Which of 11 crystals of three elements has an elastic constant C33 of 282.06 GPa, within 9.00 GPa? The elastic constant C33 is computed one candidate at a time with r2SCAN in the unnamed plane-wave code. The volume per atom of every candidate is already known from previous calculations:

| candidate | structure | volume per atom (Å³) |
|---|---|---|
| ScIn3C3 | P6_3/mmc | 15.46 |
| SrTiO3 | R3m | 11.96 |
| GaIn6Sb7 | R3 | 34.21 |
| BaTiO3 | R3m | 13.02 |
| In3AsN2 | I-4m2 | 19.21 |
| LuIn3C3 | P6_3/mmc | 15.97 |
| Ga2In5As7 | R3m | 26.86 |
| Al3AsN2 | I-4m2 | 13.66 |
| Ga2In5N7 | R3m | 14.39 |
| WMoN2 | P-6m2 | 10.16 |
| Sc2InN3 | I4/mmm | 11.82 |

The choice uses a trend from earlier results for crystals of three elements: where the volume per atom is larger, the elastic constant C33 is mostly lower.

1. First candidate Al3AsN2, result 157.35 GPa.
2. Too low. A smaller volume per atom should help, so the next candidate is WMoN2, with a volume per atom of 10.16 Å³. It gives 687.60 GPa.
3. A linear estimate from the last two points gives a volume per atom of about 12.84 Å³. BaTiO3 (13.02 Å³) is nearest and gives 240.41 GPa.
4. By a linear estimate the target needs a volume per atom of about 12.75 Å³. I ran SrTiO3 (11.96 Å³), the nearest remaining, and got 282.69 GPa.

That is the one, so no further candidates need to be checked.